# Finding the strain along [010] under uniaxial stress that gives W4Se5S3 (Cm) a chosen transverse strain

For W4Se5S3 (Cm), we search for the strain along [010] under uniaxial stress that gives a transverse strain of -0.422 % within 0.040 %. The calculations use GFN1-xTB in tblite. Only the settings -3, -1.5, +1.5 and +3 % are open to calculation.

We start at +1.5 % and obtain -0.199 %.
The current result is too high. It is known that a crystal that is stretched in one direction usually shrinks across it. The search accordingly steps to +3 %, where the value becomes -0.419 %.
This is close enough to the target of -0.422 %, which ends the search after two runs.